**Selecting from crystals of space group Pm-3n by their density**

We look for a density of 10.628 g/cm³, to within 0.400 g/cm³, among 10 crystals of space group Pm-3n, calculating the candidates one by one with PET-OMAD-S in UPET. The table below lists the known mean atomic mass of each candidate.

```
candidate  mean atomic mass (u)
Ta3Pt                       184
Nb3Sn                        99
Nb3In                        98
TaW3                        183
Nb3Bi                       122
Ti3Hg                        86
Mo3Si                        79
Ta3Ge                       154
Al3Pt                        69
Ga3Pt                       101
```

Within crystals of space group Pm-3n, earlier results show the mean atomic masses and densities mostly rising together, with a higher mean atomic mass usually meaning a higher density. This is what guides our choice. We start with Nb3Sn, which gives 9.078 g/cm³. The value is too low. Nb3Bi has a higher mean atomic mass, namely 122 u, so it comes next, giving 10.817 g/cm³. This crystal meets the target of 10.628 g/cm³ within the tolerance, which ends the search after two runs.